Search over share of In replaced by Al for a target lattice parameter c in GaIn2As3 (Cm)

This section determines the share of In replaced by Al required for GaIn2As3 (Cm) to reach a lattice parameter c of 9.862 Å within 0.020 Å. All runs were performed in UPET at the PET-OMat-S level. Only the settings 0, 12.5, 62.5, 75 and 100 % can be used for the runs.

The first run, at 12.5 %, gave 10.118 Å. The value exceeds the target, and with a single point the direction of change is unknown. A second calculation at 75 % gave 9.794 Å. A straight line through the last two runs reaches the target at about 62 %. The nearest available setting, 62.5 %, gave 9.852 Å. This lies within the tolerance, and the search was completed.